Screening of bismuth-doped crystals for a chosen change in volume per atom

We seek, among 10 bismuth-doped crystals, a crystal whose change in volume per atom equals 1.39 % to within 0.10 %. Each candidate is computed in turn with PET-OMat-S in UPET 0.3.1. From earlier calculations, the distance to the site's neighbours of every candidate is already known and is given in the following table.

\begin{tabular}{lrrr}
\hline
candidate & crystal structure & defect & mean distance to neighbours (Å) \\
\hline
Zn6Be2TeSeS6 & Pm & Bi-doped, cell of 32 atoms & 2.61 \\
Cd2SiGeO6 & R3 & Bi-doped, cell of 40 atoms & 2.23 \\
Si5GeN8 & Pm & Bi-doped, cell of 42 atoms & 2.13 \\
TaNbN2 & P-6m2 & Bi-doped, cell of 36 atoms & 2.42 \\
Si2Ge3Sn & I-4m2 & Bi-doped, cell of 30 atoms & 2.75 \\
Pb6Te5Se & P-3m1 & Bi-doped, cell of 36 atoms & 3.12 \\
W2MoSi4Ge2 & Imm2 & Bi-doped, cell of 27 atoms & 2.79 \\
Na3Sn & I4/mmm & Bi-doped, cell of 32 atoms & 3.43 \\
In2Pt & antifluorite & Bi-doped, cell of 24 atoms & 2.86 \\
CdGeAs2 & I-42d & Bi-doped, cell of 40 atoms & 2.79 \\
\hline
\end{tabular}

Guided by earlier results for bismuth-doped crystals, in which a larger distance to the site's neighbours mostly accompanies a smaller change in volume per atom, the search picks candidates accordingly.

Starting with Bi-doped W2MoSi4Ge2 yields 4.04 %.

Since the value is too high, Bi-doped Na3Sn is tried next, having a larger distance to the site's neighbours of 3.43 Å. It yields 0.40 %.

From a straight line through the two latest points, the target lies near a distance to the site's neighbours of 3.26 Å. We calculate Bi-doped Pb6Te5Se, at 3.12 Å, and obtain 0.26 %.

For Bi-doped Pb6Te5Se, the value departs from the target despite the guidance from distance to the site's neighbours. Other factors evidently matter, and the search goes on. Next is Bi-doped In2Pt, whose distance to the site's neighbours of 2.86 Å is smaller. Its result is 1.38 %.

The result matches the target of 1.39 %, so this crystal is the one sought.